The task here is to find the strain along [100] under uniaxial stress at which the band gap of AlGa2SbAs2 (Imm2) comes to 1.097 eV, within 0.002 eV. We answer it by calculation with HSE06@PBE in GPAW 26.7.0. A word on the structures: they were relaxed with r2SCAN before the calculations reported here. We are restricted to the settings -2.25, -1.5, -0.75 and 0 %, since these are the only ones for which calculations can be run.

We begin at 0 % and obtain 1.102 eV.

The first run used a setting at one end of the available range, and its value came out too high. Only the settings on one side of it therefore remain, and the next is -0.75 %, which gives 1.094 eV.

Neither -0.75 % nor 0 % gives a result within the tolerance, although the target of 1.097 eV lies between them and they are neighbours among the available settings. Of the two, -0.75 % is closer, at 1.094 eV. Drawing a straight line between the two results, one reaches the target at about -0.47 %.